The aim is the biaxial strain in the (0001) plane at which the density of GeSnSeS3 (P3m1) comes to 4.756 g/cm³, within 0.010 g/cm³. The runs use r2SCAN+rVV10 in VASP. Calculations are available only at -4.5, -3, -1.5 and 0 %.

The first run, at −4.5 %, gives 4.864 g/cm³.

So far the result is too high. Because stretching a crystal usually lowers its density, the search moves to −3 %. The result there is 4.755 g/cm³. This is within the tolerance, so the search ends.